Finding the share of In replaced by Ga that gives InSb (zinc blende) a chosen maximum zone-centre vibration frequency

For InSb (zinc blende), which share of In replaced by Ga gives a maximum zone-centre vibration frequency of 216.57 cm⁻¹? Within 2.00 cm⁻¹ is close enough. Calculations with PBEsol in the unnamed plane-wave code will tell. We can only run the calculations at 0, 37.5, 62.5, 87.5 and 100 %.

At 87.5 %, the starting point, the value is 210.64 cm⁻¹.

That is too low. One run cannot show which way to go, so we try a second setting, at 37.5 %. It gives 198.57 cm⁻¹.

That step went the wrong way. We turn back and try 100 %, on the other side. It gives 215.21 cm⁻¹.

That lies within the tolerance. The search is complete after three runs.